The task is to find, among 11 crystals of four elements, a crystal with a minimum direct gap of 2.37 eV give or take 0.08 eV. We work through the candidates one by one, using LDA in SIESTA. The crystal structures had been relaxed beforehand with HSE06.

The mean atomic mass of the candidates is already available and is listed here.

```
candidate   structure  mean atomic mass (u)
ScHfTaO6       P4_2nm                    56
Cu2HgGeS4       I-42m                    66
AlCdAgTe3          Cm                   105
Ca8Bi3AsO2       Amm2                    75
Al4HgAs4Se        R3m                    69
Ca8Bi3PO2        Amm2                    72
Ca8Bi3SbO2       Amm2                    79
SrCu2SiS4       I-42m                    46
CuCSN          P6_3mc                    30
Zn2Cd2SeS3        R3m                    66
Ba2ZrGeO6      P4/mmm                    53
```

Earlier results for crystals of four elements show that those with a higher mean atomic mass mostly have a smaller minimum direct gap. We use this to guide the choice among the candidates.

1. Our first calculation is for Ca8Bi3SbO2, with a result of 1.16 eV.
2. That is too low, so next we take a crystal with a lower mean atomic mass: Ba2ZrGeO6, whose mean atomic mass is 53 u. It gives 1.93 eV.
3. The result is below the target. We therefore move to a lower mean atomic mass and try SrCu2SiS4 (46 u), which gives 1.56 eV.
4. SrCu2SiS4 did not behave as the rule of thumb suggested: its result moved away from the target. So the mean atomic mass is not the whole story, and we keep searching. We are too low, which points to a crystal with a lower mean atomic mass. With 30 u, CuCSN fits, and it gives 2.35 eV.

So this crystal is the one we were searching for, and we can stop here.